Adjusting the density of ZrTi7N8 (C2/m) by biaxial strain in the (001) plane

At which biaxial strain in the (001) plane does ZrTi7N8 (C2/m) have a density of 5.54 g/cm³, within 0.01 g/cm³? Calculations with PET-OMat-S in UPET 0.3.1 provide the answer. Runs exist for -1, -0.5, 0, +0.5 and +1 % and for no other settings, so the question has to be answered on this grid.

Our first run is at 0 %. It gives 5.61 g/cm³. As stretching a crystal usually lowers its density, and the present value is too high, the search moves towards +1 %. With this setting we obtain 5.54 g/cm³. The result therefore meets the target of 5.54 g/cm³ within the tolerance, and we end the search.